This entry tracks a search for the biaxial strain in the (001) plane that brings the volume per atom of BaSrTi2O6 (Amm2) to 12.110 Å³, within 0.030 Å³, using PET-OMAD-S+D3(BJ) calculations in UPET 0.3.1. Calculations are available only at the following settings: 0, +1, +2 and +3 %.

The first run, at 0 %, gives 11.936 Å³.

The value so far is too low. Since stretching a crystal usually gives it more volume, the next setting to try is +2 %, which gives 12.299 Å³.

From the last two runs, a linear estimate places the target at about +1.0 %. At +1 %, the closest available setting, the result is 12.115 Å³.

That meets the target within the tolerance, which ends the search after three runs.

Each run discussed above appears in the table below, in the order it was performed.

| strain (%) | volume per atom (Å³) |
|---|---|
| 0 | 11.936 |
| 2 | 12.299 |
| 1 | 12.115 |